The task was to determine the biaxial strain in the (0001) plane that brings the density of YAl2GaO6 (R32) to 4.69 g/cm³ within 0.01 g/cm³. I used SevenNet-l3i5 in SevenNet 0.13.0 for this. Only the settings 0, +1, +2 and +3 % can be run, and no values in between.

A first run at 0 % gave a value of 4.81 g/cm³. It is known that stretching a crystal usually lowers its density. As the value was too high, the next run used +2 %, and the result was 4.70 g/cm³. As this is within the tolerance, no further runs were needed. The search took two runs in total.